### AlNi (CsCl type): finding the strain along [110] under uniaxial stress that gives the wanted density

For AlNi (CsCl type), which strain along [110] under uniaxial stress gives a density of 5.934 g/cm³? A result within 0.005 g/cm³ counts. We find out with optB88-vdW in CP2K 2026.2. Keep the available settings in mind. They are -2, -1, 0, +1 and +2 %, and nothing in between.

The first run, at 0 %, gives 5.909 g/cm³.

With the value too low, we look to what we know: stretching a crystal usually lowers its density. This points to -1 %, which gives 5.932 g/cm³. That falls within the tolerance. We are done after two runs.